We search for the biaxial strain in the (110) plane at which the density of BN (zinc blende) reaches 3.58 g/cm³ within 0.01 g/cm³, using PBE calculations in CP2K. The available settings are limited to -3, -2, -1 and 0 %.

The search begins at −1 %, which gives 3.51 g/cm³.

The current value is too low. Since stretching a crystal usually lowers its density, the next run uses −2 % and gives 3.58 g/cm³.

This satisfies the tolerance, and the search concludes.